**Finding the biaxial strain in the (110) plane that gives Ba2HfTiO6 (P4/mmm) the wanted volume per atom**

The aim of this search is the biaxial strain in the (110) plane that brings the volume per atom of Ba2HfTiO6 (P4/mmm) to 13.07 Å³ within 0.03 Å³. All runs use PBEsol in VASP. My runs are restricted to -3, -2, -1 and 0 %.

At -3 % I get 12.89 Å³. The value so far was too low. Since stretching a crystal usually gives it more volume, I moved to -1 %, on the side this points to, and obtained 13.25 Å³. A straight line through the last two runs reaches the target at about -2.0 %. The nearest available setting is -2 %, which gives 13.07 Å³. With that, the target of 13.07 Å³ is met within the tolerance, after three runs in total.

The following table gathers the runs discussed above, listed in the sequence in which I performed them.

| strain (%) | volume per atom (Å³) |
|---|---|
| -3 | 12.89 |
| -1 | 13.25 |
| -2 | 13.07 |